Finding the biaxial strain in the (11-20) plane that gives Cu5AuI6 (P3m1) a set band gap

Goal: a band gap of 1.327 eV ± 0.009 eV for Cu5AuI6 (P3m1), by varying the biaxial strain in the (11-20) plane. Calculations: PBE, SIESTA 5.4.2. The geometries come from an earlier relaxation with PBEsol. The search is restricted to the settings -2, -1, 0, +1 and +2 %.

Start at 0 %, which gives 1.262 eV.
This is too low. To find the direction, a second run at −1 % gives 1.292 eV.
Drawing a straight line through the last two results gives roughly −2.2 %. The closest setting, −2 %, yields 1.321 eV.
This lies within the tolerance. Done after three runs.